Which of these 11 crystals of space group Cm has a volume per atom of 31.1 Å³, within 0.7 Å³? We find out by running PET-OMAD-S in UPET 0.3.1 on one candidate at a time.

We already know the mean atomic mass of every candidate, so we list it here:

```json
[
  {"candidate": "Zn4S3O", "mean atomic mass (u)": 46.71},
  {"candidate": "Al7InSb7As", "mean atomic mass (u)": 76.93},
  {"candidate": "Ga3B3Sb4As2", "mean atomic mass (u)": 73.21},
  {"candidate": "CdHg2Te3", "mean atomic mass (u)": 149.40},
  {"candidate": "Al4GaIn2BN8", "mean atomic mass (u)": 33.13},
  {"candidate": "AlGaIn3N5", "mean atomic mass (u)": 51.12},
  {"candidate": "Ba2Mg4Bi3As", "mean atomic mass (u)": 107.37},
  {"candidate": "Si7Ge3C4", "mean atomic mass (u)": 33.04},
  {"candidate": "Si5Ge6Sn", "mean atomic mass (u)": 57.91},
  {"candidate": "Bi3SbTe5Se", "mean atomic mass (u)": 146.57},
  {"candidate": "GaIn4Sb3As2", "mean atomic mass (u)": 104.41}
]
```

If we look at earlier results for crystals of space group Cm, a higher mean atomic mass mostly comes with a larger volume per atom. We choose the next candidate with that in mind.

1. We start with Al4GaIn2BN8, and its volume per atom comes out at 11.1 Å³.
2. That lands too low. We choose Bi3SbTe5Se, which has a higher mean atomic mass of 146.57 u, and get 32.2 Å³.
3. The result is above the target, so we go for a lower mean atomic mass. With Ba2Mg4Bi3As, at 107.37 u, we get 31.6 Å³.

This crystal fits 31.1 Å³, and the search ends here after three runs.